MgGeO3 (R-3): choosing the pressure to reach a given elastic constant C13

Calculations with UPET 0.3.1 at the PET-OMAD-S level were used to find the pressure for which the elastic constant C13 of MgGeO3 (R-3) lies within 2 GPa of 121 GPa. I could run the calculations only at the following settings: 0, 4, 8 and 12 GPa.

At 4 GPa, the first calculation yielded 105 GPa.

Too low a value and no indication of direction led to a second run, at 12 GPa, which yielded 137 GPa.

A straight line through the last two runs reaches the target at about 8.0 GPa. The nearest available setting is 8 GPa, and it gave 121 GPa.

The result meets the target of 121 GPa within the tolerance, which ended the search after three runs.